Among 13 crystals of two elements, a crystal with an elastic constant C33 of 548.31 GPa, within 20.00 GPa, is sought. Calculations with PET-OMAD-S in UPET are carried out for one candidate after another.

The following table lists the candidates together with their volume per atom, taken from earlier calculations.

| candidate | structure | volume per atom (Å³) |
|---|---|---|
| Ga3Ni2 | P-3m1 | 13.5 |
| Al3Pt | P-6m2 | 15.6 |
| Li2Pb5 | P4/mbm | 26.7 |
| RhO2 | rutile | 10.3 |
| Nb8In | I4/mmm | 18.0 |
| ZrOs2 | P6_3/mmc | 16.5 |
| InAs | wurtzite | 28.3 |
| SiC | wurtzite | 10.4 |
| MoP | WC type | 14.1 |
| Al5Ag3 | P4/mmm | 16.2 |
| Cd2Bi | P6_3/mmc | 25.0 |
| ZrHf | R-3m | 21.9 |
| K3As | P6_3/mmc | 36.5 |

A trend known from earlier results for crystals of two elements was used: a larger volume per atom mostly goes with a lower elastic constant C33.

MoP is calculated first. An elastic constant C33 of 427.37 GPa is obtained.

Since the value is too low, a candidate with a smaller volume per atom is chosen. RhO2 (10.3 Å³) gives 535.90 GPa.

RhO2 meets the target with 535.90 GPa, after two runs.